A search among crystals that contain oxygen for a given Debye temperature

The task is to identify which of 11 crystals that contain oxygen has a Debye temperature within 10 K of 457 K, calculating the Debye temperature with LDA in the unnamed plane-wave code for one candidate at a time. Values of volume per atom from earlier calculations are available for all candidates and are shown in the following table.

| candidate | volume per atom (Å³) |
|---|---|
| NaLiTaNbO6 (R3) | 10.9 |
| LiCoO2 (R-3m) | 7.6 |
| CaBiAsO6 (P312) | 12.6 |
| ZrGe3O8 (Cmmm) | 10.0 |
| LaScTa2O8 (C2) | 11.9 |
| BaLaFe2O6 (Fm-3m) | 11.0 |
| ZnIn2O4 (spinel) | 12.3 |
| Sc2AlInO6 (R3) | 10.6 |
| ScNbSiGeO8 (I-4m2) | 10.5 |
| ReMoO6 (P4/mnc) | 13.1 |
| TiRuPb2O6 (P4/mmm) | 11.7 |

Among crystals that contain oxygen, a larger volume per atom has mostly gone with a lower Debye temperature in earlier results, and the search uses this as a guide.

For CaBiAsO6, the first candidate, the Debye temperature comes out at 424 K. Too low. Next is ZnIn2O4, whose volume per atom is smaller at 12.3 Å³. Result: 440 K. The result falls short of the target. Moving to a smaller volume per atom, we take LaScTa2O8 (11.9 Å³), which gives 389 K. The result for LaScTa2O8 departs from the expected trend, which shows that the volume per atom is only a rough guide. The search proceeds. To bring the value up, BaLaFe2O6 is chosen for its smaller volume per atom of 11.0 Å³. It yields 579 K. A linear estimate from the last two results points to a volume per atom near 11.6 Å³. The closest remaining candidate is TiRuPb2O6, at 11.7 Å³, with 455 K. This crystal fits the requirement within the tolerance, which completes the search after five runs.